The task is to find the biaxial strain in its plane at which SiSnSe3S (single layer) has a mean nearest-neighbour distance of 2.45 Å, within 0.01 Å, using PBEsol in GPAW. Calculations are available only at the following settings: -1.2, 0, +1.2 and +2.4 %.

The run at 0 % comes first and gives 2.47 Å.
It is known that stretching a crystal usually moves its atoms apart. As the value is too high, the search moves to -1.2 % and obtains 2.45 Å.
The value falls inside the tolerance around the target, 2.45 Å, and the search ends.